Calculations with PET-MAD-S 1.6 in UPET are used to determine the share of Nb replaced by Ta at which the density of SrNb3C6 (R3m) equals 9.48 g/cm³, within 0.20 g/cm³. Only a limited set of settings is available for the calculations, namely 0, 33.3, 66.7 and 100 %.

First, the calculation is carried out at 0 %. The result is 5.77 g/cm³.

The first run was made at the extreme setting, and the value obtained is too low. Only settings on one side remain, so 66.7 % is taken next. It gives 8.19 g/cm³.

The target has been approached but not reached. Continuing in the same direction, 100 % is chosen, and 9.39 g/cm³ is obtained.

This is within the tolerance, and the search is ended.

The runs are collected in the following table, in the order in which they were made.

| share replaced (%) | density (g/cm³) |
|---|---|
| 0 | 5.77 |
| 66.7 | 8.19 |
| 100 | 9.39 |